### Target volume per atom for Y2Sc3N5 (C2/m): search over the biaxial strain in the (001) plane

At which biaxial strain in the (001) plane does the volume per atom of Y2Sc3N5 (C2/m) reach 12.77 Å³, within 0.03 Å³? We answer this with PBEsol calculations in VASP 6.6.1. The choice of setting is limited to -1.5, -0.75, 0, +0.75 and +1.5 %.

At 0 %, the first run gives 12.48 Å³.

The value so far is too low. Since stretching a crystal usually gives it more volume, the next setting is +0.75 %. It gives 12.62 Å³.

A straight line through the last two runs reaches the target at about +1.55 %. The nearest available setting is +1.5 %. It gives 12.76 Å³.

This lies within the tolerance. The search stops here, after three runs.

Runs, in the order they were made:

```
strain (%)  volume per atom (Å³)
0                          12.48
0.75                       12.62
1.5                        12.76
```